Using PBEsol in GPAW, runs on AlAs (wurtzite) are made at several values of biaxial strain in the (10-10) plane until the mean nearest-neighbour distance comes to 2.449 Å, within 0.002 Å. The accessible settings are limited to -3, -2, -1 and 0 %, and the answer is therefore confined to these values.

The initial run at 0 % returned 2.459 Å. Given that stretching a crystal usually moves its atoms apart, a value that is too high indicates on which side the next setting should lie. Accordingly, -1 % was chosen and gave 2.448 Å. The target is thus met within the tolerance, and the search concludes. For a result of exactly 2.449 Å, interpolation between the runs indicates about -0.91 %.